This search looked for the thickness of a film with (11-20) faces at which LiBC (P6_3/mmc) had an ionisation energy of 5.188 eV, within 0.040 eV. All runs used PBE0@PBE in GPAW 26.7.0. The calculations started from crystal structures that had been relaxed with PBE. Calculations were possible only at 4.1, 5.5, 6.9 and 8.2 Å, so the search was restricted to these settings.

We started at 6.9 Å, which gave 5.097 eV. Because the value was too low and one run could not tell the direction, the next run was placed at 5.5 Å. It gave 4.780 eV. Since the last step had moved away from the target, the next run was at 8.2 Å, on the opposite side. The result was 5.206 eV. This was within the tolerance, and the search ended there.